Problem: which of 11 crystals of four elements has a minimum direct gap of 1.51 eV, within 0.08 eV? The minimum direct gap is calculated for one candidate at a time with PBEsol in Quantum ESPRESSO 7.5. The formation energy of each candidate is known from earlier calculations and is listed in the table below.

```
candidate           formation energy (eV/atom)
YSc2Al2N5 (R3m)                         -1.621
TaNbZnO6 (P4_2nm)                       -2.520
ZnAlPS (R3m)                            -0.709
ZnBeHg2Te4 (Pmm2)                       -0.211
Li2VSbO6 (R-3)                          -1.975
LiZr2BiO6 (C2/m)                        -2.526
Rb2LiRhCl6 (P-3m1)                      -1.519
MgZn3CdS5 (R3m)                         -0.880
GaInCu2O4 (Imm2)                        -1.257
Al2In2AsP3 (R3m)                        -0.344
Mg4SbNCl2 (I-4m2)                       -0.870
```

Here we rely on earlier results for crystals of four elements, in which a higher formation energy mostly goes together with a smaller minimum direct gap.

Starting with ZnAlPS, the calculation gives a minimum direct gap of 1.97 eV.

To bring the value down, ZnBeHg2Te4 is calculated (formation energy -0.211 eV/atom, higher): 0.39 eV.

Next, a linear estimate gives a formation energy of about -0.564 eV/atom, and Al2In2AsP3, with -0.344 eV/atom, is the closest candidate left. It gives 0.80 eV.

After three runs, the search stops. Given the results and the guiding rule, the wanted crystal should have a formation energy between -0.709 eV/atom and -0.344 eV/atom, yet no candidate still untried lies in that range. Of all the crystals computed, ZnAlPS came closest, with 1.97 eV.